## Tuning the volume per atom of WMoN2 (P3m1) by biaxial strain in the (0001) plane

Calculations with r2SCAN in VASP determine the biaxial strain in the (0001) plane at which the volume per atom of WMoN2 (P3m1) comes to 10.536 Å³, within 0.020 Å³. The available settings are limited to 0, +1, +2 and +3 %.

A first calculation at 0 % yields 10.107 Å³.

So far the value was too low. The next setting, +2 %, lies on the side indicated by the fact that stretching a crystal usually gives it more volume. Its result was 10.392 Å³.

A linear estimate points to roughly +3.0 %, so the next run is at the nearest setting, +3 %. It gives 10.531 Å³.

The target of 10.536 Å³ is met within the tolerance, and the search is complete.